Finding the share of Al replaced by Ga that gives AlCuO2 (P6_3/mmc) the wanted lattice parameter a

To find the share of Al replaced by Ga that gives AlCuO2 (P6_3/mmc) a lattice parameter a of 2.8848 Å (within 0.0060 Å), I ran VASP with PBEsol at several settings. The calculations can only be done at 0, 25, 50, 75 and 100 %, so those are the values to pick from.

First I tried 100 %. The result was 2.9738 Å. My first run was at an end of the range. The value came out too high. That leaves settings on one side only, so I moved to 75 %. It gives 2.9436 Å. A straight line through the last two runs reaches the target at about 26 %. The nearest available setting is 25 %. It gave 2.8821 Å. This lies within the tolerance of the target. The search took three runs.